Here the goal is a minimum direct gap of 1.91 eV for MgGeO3 (C2/m), to within 0.01 eV, by adjusting the thickness of a film with (100) faces. I did the calculations with PBEsol in GPAW. For this I'm restricted to runs at 5.3, 10.7, 16 and 21.3 Å.

First I tried 10.7 Å. That gives 2.05 eV. The value is above the target, and with a single point I can't tell the direction, so I tried 16 Å next, which gives 2.15 eV. The change moved away from the target, so the next run was at 5.3 Å, in the other direction, which gives 1.91 eV. That meets the target within the tolerance, after three runs.